Target: a surface energy of 0.687 J/m², within 0.020 J/m², among 12 films with (010) faces that contain selenium. Candidates are computed one by one using Stillinger-Weber in LAMMPS.

Earlier calculations give the mean nearest-neighbour distance of each candidate:

| candidate | crystal structure | film | mean nearest-neighbour distance (Å) |
|---|---|---|---|
| Zn4TeSeS2(010) | Cm | 10.1 Å | 2.41 |
| Cd4TeSeS2(010) | Cm | 10.7 Å | 2.58 |
| Zn2CdSe3(010) | Imm2 | 12.5 Å | 2.48 |
| Cd2SeS(010) | Pmc2_1 | 21.9 Å | 2.55 |
| ZnCdHg4Se6(010) | Cm | 6.4 Å | 2.56 |
| ZnCd3Se2S2(010) | Cm | 10.3 Å | 2.47 |
| Zn2SeS(010) | Pmc2_1 | 13.4 Å | 2.39 |
| Hg4TeSeS2(010) | Cm | 10.8 Å | 2.58 |
| ZnCd2Se2S(010) | Cm | 8.4 Å | 2.46 |
| Cd2Hg3Te3Se2(010) | Cm | 9.2 Å | 2.68 |
| Zn3CdHg2Se6(010) | Cm | 12.7 Å | 2.50 |
| Zn4SeS3(010) | Cm | 9.6 Å | 2.36 |

Earlier results show that, for films with (010) faces that contain selenium, the surface energy is mostly lower when the mean nearest-neighbour distance is larger. This guides which candidate comes next.

First up is Hg4TeSeS2(010): 0.522 J/m². Since the value is too low, we pick Zn3CdHg2Se6(010) with its smaller mean nearest-neighbour distance (2.50 Å) and obtain 0.690 J/m². That matches 0.687 J/m² within tolerance, and this crystal is the one looked for, found after two runs.